Finding a crystal with a given elastic constant C44 among crystals that contain phosphorus

Of 12 crystals that contain phosphorus, which reaches an elastic constant C44 of 46.9 GPa (tolerance 1.0 GPa)? Each candidate is calculated in turn with WC in SIESTA 5.4.2. Earlier calculations give the following formation energy for the candidates.

| candidate | formation energy (eV/atom) |
|---|---|
| SrCaPI (P4/mmm) | −1.364 |
| ZnAlPSe (R3m) | −0.590 |
| SrCaPCl (P4/mmm) | −1.734 |
| Ga3CuP2Te2 (P-4m2) | −0.237 |
| In4Sb3P (P-4m2) | −0.068 |
| Ga3CuP2Se2 (P-4m2) | −0.394 |
| CaCdPF (P4/nmm) | −1.911 |
| LiBeP (P4/nmm) | −0.586 |
| SrGaCuP2 (I-4m2) | −0.602 |
| In3SbP2 (I-4m2) | −0.111 |
| AlInSbP (P-4m2) | −0.182 |
| SrCaPBr (P4/mmm) | −1.605 |

The choice of candidate relies on earlier results for crystals that contain phosphorus, in which a higher formation energy mostly came with a higher elastic constant C44.

First run on LiBeP: 43.8 GPa. Since the value is below the target, Ga3CuP2Se2 follows, with its higher formation energy of −0.394 eV/atom. It gives 46.5 GPa. That matches the target within tolerance. The search ends with this crystal.